At which biaxial strain in the (0001) plane does the density of InN (wurtzite) reach 6.601 g/cm³, within 0.010 g/cm³? We answer this with a series of r2SCAN calculations in VASP. Runs were possible at 0, +1, +2 and +3 % and at no other settings, which limits the question to these points.

The search opens with a run at 0 %, which gives 6.836 g/cm³. The value so far was too high. Because stretching a crystal usually lowers its density, the next run used +1 %, which gave 6.755 g/cm³. A straight line through the last two runs reaches the target at about +2.9 %. The nearest available setting is +3 %, which gives 6.607 g/cm³. This meets the target of 6.601 g/cm³ within the tolerance, and the search stops.